## Tuning the volume per atom of Mg2GeSnN4 (Pc) through the biaxial strain in the (001) plane

The aim is to find the biaxial strain in the (001) plane at which the volume per atom of Mg2GeSnN4 (Pc) reaches 12.67 Å³, within 0.02 Å³. Calculations with PBEsol in VASP 6.6.1 are used to answer this. Runs can be performed at -1, 0, +1 and +2 %, and at no settings in between.

We start at 0 %, where the calculation yields 12.82 Å³.
At this point the result is too high. It is known that stretching a crystal usually gives it more volume. This points the search toward -1 %, where the value is 12.68 Å³.
This is within the tolerance of the target, so the search ends here.